The question is which of the 10 crystals of space group P-42m reaches a minimum optical phonon frequency of 178 cm⁻¹ within 4 cm⁻¹. Each candidate gets its own calculation with PET-OMat-S in UPET 0.3.1.

Earlier calculations give the bulk modulus for each candidate. They are listed below.

```
candidate,bulk modulus (GPa)
Al2GaInN4,165
Y2ScGaN4,122
ScGaB2N4,216
Ga2FeS4,48
B4SbAs2P,122
In4SbAs2P,46
GeSnC6,217
Si14GeSn,81
ScAlGa2N4,160
ScAl2GaN4,166
```

Earlier results for crystals of space group P-42m show that a higher bulk modulus mostly goes with a higher minimum optical phonon frequency. This guides the choice among the candidates.

1. The search starts with In4SbAs2P, whose minimum optical phonon frequency is 49 cm⁻¹.
2. The value is too low. So the next pick is ScGaB2N4, whose bulk modulus is higher, at 216 GPa. It gives 191 cm⁻¹.
3. The result is above the target, so a crystal with a lower bulk modulus comes next. This is ScAl2GaN4, with 166 GPa. Its result is 201 cm⁻¹.
4. Against the rule of thumb, ScAl2GaN4 moved the result further from the target. The bulk modulus alone does not settle it. The search continues. We need to bring the value down, so the next crystal should have a lower bulk modulus. We pick Y2ScGaN4 (122 GPa) and get 132 cm⁻¹.
5. By a straight line through the last two results, the target lies near a bulk modulus of 151 GPa. ScAlGa2N4 comes closest among the rest (160 GPa) and gives 180 cm⁻¹.

Its value meets the target of 178 cm⁻¹. This is the crystal that was looked for.